# A worked example: setting the mean nearest-neighbour distance of AlRu (CsCl type) through the pressure

The task is to find the pressure at which AlRu (CsCl type) has a mean nearest-neighbour distance of 2.563 Å, allowing a deviation of 0.002 Å. To do so, we perform calculations with PET-OMAD-S in UPET 0.3.1. It should be kept in mind that runs are possible at 0, 3, 6 and 12 GPa and at no other settings.

A first calculation is made at 0 GPa. The result is 2.576 Å.

The current value is too high. From physics we expect the following: pressure usually brings the atoms closer together. Following this, we continue with 3 GPa and obtain 2.563 Å. With this result the target is met within the tolerance. In total the search required two runs.